The question is this. At which share of W replaced by Ta does the mean nearest-neighbour distance of W2Mo (Fmmm) reach 2.768 Å, within 0.003 Å? We answer it with calculations using EAM in LAMMPS. Runs can only be made at 0, 25, 50, 75 and 100 %.

Our first run is at 50 %. It yields 2.756 Å.

Too low. Since one run gives no direction, the next run is at 75 %, and it yields 2.770 Å.

That is close enough to 2.768 Å, and we can stop here.

Between the runs, an interpolation places exactly 2.768 Å at about 71.4 %.